**Finding the share of N replaced by C that gives TaNbAl2N4O2 (P1) a wanted lattice parameter a**

The question is which share of N replaced by C gives TaNbAl2N4O2 (P1) a lattice parameter a of 5.49 Å, allowing a deviation of 0.01 Å. I answer it with SevenNet 0.13.0, at the SevenNet-0 level. For this question I am restricted to runs at 0, 6.25, 12.5 and 25 %.

The first run, at 25 %, gives 5.60 Å. The first run used a setting at one end of the available range, and its result was too high. Only the settings on one side of it are left, so I run 12.5 % next. It gives 5.55 Å.

The direction was right but the step too short. At 6.25 %, further on, the result is 5.52 Å. A linear estimate from the last two runs puts the target near 0.0 %. I run at 0 %, the closest available setting, and get 5.49 Å. With this value inside the tolerance, the search is complete after four runs.

The table below gathers every run from this entry, in the order I carried them out.

```
share replaced (%)	a (Å)
25	5.60
12.5	5.55
6.25	5.52
0	5.49
```